Among 14 crystals that contain arsenic, a crystal with a density of 5.3 g/cm³, within 0.1 g/cm³, was sought. The density was calculated for one candidate at a time with PW91 in SIESTA.

The candidates and their known values of mean atomic mass are given in the table below.

| candidate | structure | mean atomic mass (u) |
|---|---|---|
| AlGaInAs3 | P3m1 | 72.7 |
| ScAs | rock salt | 59.9 |
| GaAs | zinc blende | 72.3 |
| BaMoAs2O8 | C2/m | 42.6 |
| Ga6SbAs2P3 | P3m1 | 65.2 |
| Hg2AsCl | R3m | 127.9 |
| BaMoAsPO8 | Cm | 38.9 |
| Ga2SbAs | P-4m2 | 84.0 |
| In3AsPN | Pm | 77.4 |
| In7As2P3N2 | Imm2 | 76.8 |
| Ga2InAs3 | P3m1 | 79.8 |
| Hg2AsBr | R3m | 139.0 |
| TiCrAsC | R3m | 46.7 |
| AlInAs2 | R3m | 72.9 |

For crystals that contain arsenic, earlier results indicate that the density tends to be higher when the mean atomic mass is higher. This was used to select the next candidate. For Hg2AsBr, the first candidate, the calculated density is 7.4 g/cm³. The value lies above the target. In3AsPN, whose mean atomic mass is lower at 77.4 u, was calculated next and gives 5.4 g/cm³. This crystal meets the criterion, and the search stops here.